Calculations with LDA in SIESTA 5.4.2 are used to locate the biaxial strain in the (0001) plane at which the minimum direct gap of AlGaIn2N4 (P3m1) equals 0.58 eV to within 0.01 eV. Before the property calculations, each structure was relaxed with PBEsol. Runs are available only at -1.6, -0.8, 0, +0.8 and +1.6 %.

Run 1 at +0.8 %: 0.63 eV. Since the result lies above the target and the direction of change is not yet known, a second run follows at -0.8 %: 0.58 eV. This is within the tolerance, and the search ends.